Matching the density of Bi2SeO2 (I4/mmm) to a goal through the strain along [100] under uniaxial stress

At what strain along [100] under uniaxial stress does the density of Bi2SeO2 (I4/mmm) come to 9.626 g/cm³, within 0.006 g/cm³? Calculations with r2SCAN0 in the unnamed plane-wave code answer this. The available settings are limited to -1.5, -0.75, 0, +0.75 and +1.5 %.

The first run, at 0 %, gives 9.653 g/cm³. Our current value is too high, and stretching a crystal usually lowers its density. The search therefore moves to +0.75 %, which gives 9.625 g/cm³. This is close enough to the target, and no further runs are needed. By interpolation between the runs, the setting for exactly 9.626 g/cm³ is close to +0.723 %.